Selecting a crystal with a target Debye temperature from crystals of three elements

Among 9 crystals of three elements, the aim was to find one with a Debye temperature of 579 K within 20 K. The Debye temperature was calculated for one candidate at a time with PBEsol in VASP 6.6.1. Earlier calculations had given the mean nearest-neighbour distance of every candidate. These values are collected in the following table.

\begin{tabular}{lr}
\hline
candidate & mean nearest-neighbour distance (Å) \\
\hline
InCuPt (half-Heusler) & 2.56 \\
ScAsO4 (I4\_1/amd) & 1.78 \\
CaMgO2 (P4/mmm) & 2.27 \\
CaZnO2 (P4/mmm) & 2.26 \\
LaSc3P4 (Pm-3m) & 2.74 \\
Mg4Ta2S9 (P-3c1) & 2.43 \\
Zn6Se5S (P31m) & 2.39 \\
NiAsS (P2\_13) & 2.31 \\
BaMgGa (P4/nmm) & 3.07 \\
\hline
\end{tabular}

Earlier results for crystals of three elements showed that those with a larger mean nearest-neighbour distance mostly had a lower Debye temperature. This guided the choice of candidates. The initial candidate, Zn6Se5S, gave a Debye temperature of 280 K. Since the value fell short of the target, the next candidate had a smaller mean nearest-neighbour distance. This was CaZnO2 (2.26 Å), which gave 588 K. This matched the target of 579 K within the tolerance, so this crystal was the one being looked for.